Among 15 crystals of three elements, a crystal with a band gap of 2.070 eV, within 0.100 eV, was sought. Candidates were calculated one after another with HSE06@PBE in GPAW. Relaxation of the crystal structures had been carried out beforehand with r2SCAN+rVV10. Each candidate's mean atomic mass was available in advance and is shown in the table below.

```
candidate        mean atomic mass (u)
Ge4Se3S (Pm)                    69.94
InB2N3 (Cmcm)                   29.74
MoTeSe (P6_3mc)                100.84
AlB2N3 (C2/m)                   15.10
GaBN2 (Aem2)                    27.14
WMo3Se8 (Pmm2)                  91.95
SnSeS (P6_3mc)                  76.58
AlBN2 (Pmm2)                    16.45
Pb2SeS (P4/nmm)                131.36
Ge2OF2 (C2/m)                   39.85
Hg2MoO4 (C2/c)                  80.16
IrTe6I3 (R-3c)                 133.85
W2MoO6 (P3m1)                   62.18
ReNCl4 (I4)                     57.00
CdH2O2 (P-3m1)                  29.28
```

In selecting candidates, I relied on the trend found earlier for crystals of three elements: those with a higher mean atomic mass mostly showed a smaller band gap. For the first candidate, Ge4Se3S, the calculation gave a band gap of 1.444 eV. To bring the value up, the search moved to a lower mean atomic mass: W2MoO6, with 62.18 u, gave 1.085 eV. The result for W2MoO6 moved away from the target, against the rule of thumb, which showed that the mean atomic mass was not all that mattered. The search was continued. Since the result was too low, the next candidate was chosen with a lower mean atomic mass. This was InB2N3 (29.74 u), which gave 2.039 eV. It was thus the crystal the search had aimed at, and no further candidates were examined.